### A search among crystals of four elements for a given minimum direct gap

Which of 13 crystals of four elements has a minimum direct gap of 3.782 eV, within 0.200 eV? The minimum direct gap is calculated for one candidate at a time with r2SCAN in GPAW 26.7.0. For each candidate, the formation energy is already known from earlier calculations. The values follow.

| candidate | structure | formation energy (eV/atom) |
|---|---|---|
| GaInCu2O4 | P-3m1 | -1.357 |
| Y2MgP2Br2 | R3m | -1.551 |
| RbKIBr | P4/mmm | -1.952 |
| CaZn2CdO4 | P3m1 | -1.781 |
| SrCaTi2O6 | Fm-3m | -3.396 |
| Ba2ZrSnO6 | Fm-3m | -3.051 |
| SnAsPS6 | R3 | -0.091 |
| Zn2CdHg2S5 | Imm2 | -0.652 |
| ZnAg2SnS4 | Ama2 | -0.484 |
| CsKGe2Br6 | Pm | -1.317 |
| Tl6SiGeF14 | Cmmm | -2.476 |
| LaYAl2O6 | R32 | -3.578 |
| NaCNO | R3m | -1.056 |

In crystals of four elements, formation energy and minimum direct gap mostly move in opposite directions, according to earlier results. So a higher formation energy points to a smaller minimum direct gap. This guides the choice.

The search starts with Y2MgP2Br2. The result is 1.706 eV. The value is too low. So the next pick is Tl6SiGeF14, whose formation energy is lower, at -2.476 eV/atom. It gives 3.857 eV. This crystal meets the target of 3.782 eV. The search stops here.